The biaxial strain in the (110) plane is sought at which the density of Li2O (antifluorite) comes to 2.033 g/cm³, to within 0.007 g/cm³. Runs use r2SCAN with VASP. Calculations are available only at 0, +1.2, +2.4 and +3.6 %.

First run: 0 %, giving 2.085 g/cm³. The last result is too high. As stretching a crystal usually lowers its density, the next candidate is +1.2 %, whose run gives 2.057 g/cm³. The last two results, joined by a straight line, point to about +2.2 %. At +2.4 %, the nearest setting, the result is 2.020 g/cm³. No available setting meets the target. The neighbouring settings +1.2 % and +2.4 % bracket 2.033 g/cm³, yet both results fall outside the tolerance. Setting +2.4 % comes closest with 2.020 g/cm³, and linear interpolation places the target near +2.0 %.